**Searching crystals of space group Imm2 that contain arsenic for a target band gap**

Here the aim was a band gap of 1.21 eV, within 0.05 eV, among 10 crystals of space group Imm2 that contain arsenic. Each candidate was calculated in turn at the LAK level in VASP 6.6.1. Structural relaxation had been carried out beforehand with PBEsol. For every candidate, the mean atomic mass is available beforehand, as listed below.

| candidate | mean atomic mass (u) |
|---|---|
| Al2InSbAs2 | 73.40 |
| Al3GaInAs5 | 64.01 |
| TaNbAs2 | 105.92 |
| Ga2In3Sb4As | 104.59 |
| Al7As2P3N2 | 32.83 |
| Ga3Sb2As | 87.94 |
| AlGa2SbAs2 | 73.01 |
| TaNbAsP | 94.94 |
| SbAsTe2Se | 106.17 |
| Ga2In3As3P2 | 77.06 |

Among crystals of space group Imm2 that contain arsenic, a higher mean atomic mass has mostly gone with a smaller band gap in earlier results. The search was guided by this relation. With Ga2In3As3P2 as the first candidate, the band gap is 1.06 eV. The result falls short of the target. Moving to a lower mean atomic mass, we calculated AlGa2SbAs2 (73.01 u) and obtained 1.21 eV. Accordingly, this is the crystal being sought, found after two runs.